At which pressure does the band gap of SiO2 (rutile) reach 5.479 eV, within 0.020 eV? We answer this with PBEsol calculations in Quantum ESPRESSO. We can only run the calculations at 0, 2, 4 and 8 GPa.

At 0 GPa, the first run gives 5.372 eV. The first run used an end setting and gave a value that was too low. Only settings on one side remain. The next is 2 GPa, which gives 5.478 eV. This is within the tolerance, so the search ends.